For GeSiC2 (P-6m2), the aim was to find the pressure at which the band gap came to 1.125 eV, to within 0.020 eV. This was done by calculations with optB88-vdW, using SIESTA 5.4.2. Only the settings 0, 2, 4, 6 and 8 GPa were open to calculation.

The first run, at 0 GPa, gave 1.358 eV. The first run used the extreme setting at one end of the available range, and its value was already too high. Only settings on one side of it could therefore bring the value down, and the next run used 4 GPa, which gave 1.118 eV. It fell within the tolerance, so the search stopped at this point. Between the runs, a value of exactly 1.125 eV was estimated to lie at about 3.88 GPa.